Calculations with CHGNet 0.3.0 in the chgnet package show at which biaxial strain in the (10-10) plane the strain normal to the plane of CoNiSi4 (R-3m) comes to -2.741 %, within 0.300 %. The available settings are -2, -1, +1 and +2 %. No others can be used.

At +1 %, the first run yields -1.283 %. A value that is too high calls for a change of setting. Since a crystal that is stretched in a plane usually gets thinner across it, the change went toward +2 %. This gave -2.704 %. This matches the target within the tolerance, so the search ends after two runs.